The aim here is to find the strain along [1-100] under uniaxial stress at which W3MoSeS7 (P3m1) has a volume per atom of 17.19 Å³, to within 0.01 Å³, using GFN1-xTB in tblite 0.8.0. The calculations are limited to a fixed set of settings, namely -1.5, -1, -0.5 and 0 %.

The search begins at -0.5 %, with a result of 17.25 Å³. It is well established that stretching a crystal usually gives it more volume. With the current value too high, the sensible next choice is -1.5 %, and it yields 17.13 Å³. From a linear estimate based on the last two runs, the target lies at about -1.00 %. Running at -1 %, the nearest available setting, yields 17.19 Å³. With the result inside the tolerance around the target of 17.19 Å³, the search is complete.